This search looked among 14 crystals that contain antimony for one with a density of 6.347 g/cm³, within 0.070 g/cm³, calculating one candidate after another with PET-MAD-S 1.6 in UPET. Known values of the mean atomic mass for the candidates were as follows:

| candidate | mean atomic mass (u) |
|---|---|
| Cu3SbS4 (P1) | 55.08 |
| NbSbSe4 (Cmmm) | 88.43 |
| Mg3SbH3 (Pm-3m) | 28.24 |
| ZnSiSbP (Pmm2) | 61.55 |
| AlIn3Sb2N2 (Pmm2) | 80.37 |
| Zn2Pb2SbAsP2 (P1) | 100.47 |
| InB3Sb4 (Pm) | 79.29 |
| B4Sb2AsP (P3m1) | 49.08 |
| Ga6Sb3AsP2 (Pm) | 76.71 |
| AlIn4Sb2P3 (Cm) | 82.27 |
| In3AuSb2Te2 (P-4m2) | 130.02 |
| GaIn4Sb3P2 (Cm) | 95.62 |
| Al4In2Sb4AsP (Cm) | 77.54 |
| Sb2Te3 (Immm) | 125.26 |

Among crystals that contain antimony, earlier results had shown that the density was mostly higher where the mean atomic mass was higher. The candidates were picked with this in mind.

The search began with AlIn4Sb2P3, which gave 4.873 g/cm³. The value was below the target. A higher mean atomic mass was needed, and Sb2Te3, at 125.26 u, gave 6.513 g/cm³. The result was too high. Next came Zn2Pb2SbAsP2, with a lower mean atomic mass of 100.47 u, which gave 6.282 g/cm³. That result was within the tolerance, and the search among the crystals ended with this one.